Target: longitudinal speed of sound equal to 5.6 km/s within 0.1 km/s, among 9 crystals of three elements. Method PET-OMAD-S, code UPET, one candidate per run. The table lists the mean nearest-neighbour distance for each candidate, from previous calculations.

```
candidate  structure  mean nearest-neighbour distance (Å)
Zr5Al2C3        R-3m                                 2.42
TlAgTe          Pnma                                 2.94
Ta5NbN6          P-6                                 2.08
Li9Bi2Sb        Immm                                 2.83
ZrTaN2           P-6                                 2.15
NbVMo2         F-43m                                 2.70
Ti2NbN3       I4/mmm                                 2.10
LaMg4Si3      P4/mmm                                 2.69
InAsO4        I4_1/a                                 1.82
```

Earlier results for crystals of three elements show that those with a larger mean nearest-neighbour distance mostly have a lower longitudinal speed of sound. That guides the choice here. I started with Zr5Al2C3. Result: 6.5 km/s. The result is too high. LaMg4Si3, whose mean nearest-neighbour distance is 2.69 Å and so larger, gives 5.7 km/s. This crystal meets the target within the tolerance. Total: two runs.